Using r2SCAN+D3(BJ) in VASP, we calculate the volume per atom of 13 crystals of three elements one at a time until one reaches 15.80 Å³, within 0.70 Å³. For each candidate, the table gives the known mean atomic mass.

| candidate | structure | mean atomic mass (u) |
|---|---|---|
| BiSb3Se6 | Cm | 105 |
| Sn2SeS3 | P-1 | 69 |
| InCuI4 | C2/m | 114 |
| Al3InN4 | Pm-3m | 31 |
| WMoS4 | Cm | 68 |
| B6PN5 | Amm2 | 14 |
| MgSnO2 | Imma | 44 |
| AlIn2Se3 | P1 | 82 |
| ZrHf3Se8 | P-1 | 105 |
| In2SeS | P3m1 | 85 |
| Ga8Se5S3 | Cm | 66 |
| ZrSn3Se8 | Cm | 90 |
| TiSeS | P-3m1 | 53 |

Earlier results on crystals of three elements point to a trend: where the mean atomic mass is higher, the volume per atom is mostly larger. This trend guides the choice.

We start with Ga8Se5S3, whose volume per atom comes out at 23.43 Å³. The value is too high. Next comes Al3InN4, whose mean atomic mass of 31 u is lower, and it gives 9.49 Å³. We fit a straight line to the last two results and read off a mean atomic mass of about 47 u. Next is MgSnO2, whose mean atomic mass of 44 u is closest. It gives 16.25 Å³. This crystal meets the requirement, and we end the search.